# Finding the strain along [001] under uniaxial stress that gives GeO2 (rutile) a chosen transverse strain

For GeO2 (rutile), we look for the strain along [001] under uniaxial stress at which the transverse strain equals 0.26 % within 0.05 %. Each run uses LDA in CP2K. The calculations cover only the settings -1.5, -0.75, +0.75 and +1.5 %.

We start the search at +1.5 %, which gives -0.51 %. So far the value is too low. Given that a crystal that is stretched in one direction usually shrinks across it, the search turns to +0.75 %, where the calculation yields -0.26 %. A linear estimate from the last two runs places the target near -0.81 %. We run at -0.75 %, the closest available setting, and obtain 0.26 %. The value falls within the tolerance, which concludes the search.